Here we search 11 point defects in crystals that contain palladium for a change in volume per atom of 2.14 %, allowing 0.30 % either way. Every calculation is a rev-vdW-DF2 run in VASP, made for one candidate before moving on. From earlier calculations, the distance to the site's neighbours of each candidate is already known, as listed below.

| candidate | crystal structure | defect | mean distance to neighbours (Å) |
|---|---|---|---|
| PdPtS4 | P2/m | Sb-doped, cell of 24 atoms | 2.56 |
| PdPtTe2 | R3m | 25% As | 2.46 |
| PdSeS | Pca2_1 | 12.5% P | 2.35 |
| PdPtSe2S2 | P-1 | 25% Br | 2.74 |
| Pd2Se3S | P2_1 | I-doped, cell of 24 atoms | 2.73 |
| PdSe2 | Pa-3 | 12.5% Sb | 2.64 |
| PdPtSe4 | P2_1/c | Au-doped, cell of 24 atoms | 2.60 |
| PdTe2 | Pa-3 | P-doped, cell of 24 atoms | 2.55 |
| PdPtSe3S | P2_1 | Cl-doped, cell of 24 atoms | 2.62 |
| PdPtTe2S2 | Pm | Cl-doped, cell of 24 atoms | 2.66 |
| PdPtTeS | R3m | P-doped, cell of 28 atoms | 2.34 |

For point defects in crystals that contain palladium, earlier results indicate that the change in volume per atom is mostly larger where the distance to the site's neighbours is larger. We let this steer the search.

Take P-doped PdPtTeS first. Its calculated change in volume per atom is 0.57 %. To bring the value up, we move to PdPtTe2 with 25% As, whose distance to the site's neighbours of 2.46 Å is larger. Its result is −4.39 %. With PdPtTe2 with 25% As the value has moved the wrong way, which shows that the distance to the site's neighbours is not the only factor. We carry on with the search. Since the value is too low, we choose I-doped Pd2Se3S, with a larger distance to the site's neighbours of 2.73 Å, and obtain 2.08 %. This crystal is therefore the one we wanted, found after three runs.